Which of 8 crystals of space group R3m has a cohesive energy of 4.252 eV/atom, within 0.080 eV/atom? To find out, I calculated the cohesive energy of the candidates one at a time with AFQMC in the unnamed plane-wave code. The crystal structures had been relaxed beforehand with r2SCAN. The known values of mean atomic mass for the candidates are these:

```
candidate  mean atomic mass (u)
LiCSN                        16
ZnAlSbSe                     73
AuCSN                        64
MgInAsSe                     73
ZnBeSe2                      58
AgCSN                        41
LiAlO2                       16
AlN                          20
```

Among crystals of space group R3m, a higher mean atomic mass has mostly gone together with a lower cohesive energy in earlier results, and this guided the search.

The first candidate was ZnBeSe2, for which the cohesive energy came out as 3.438 eV/atom.

That is too low, so I took a crystal with a lower mean atomic mass next: AgCSN, with a mean atomic mass of 41 u. It gave 4.313 eV/atom.

That result identifies the crystal I was looking for, and no further candidates were examined.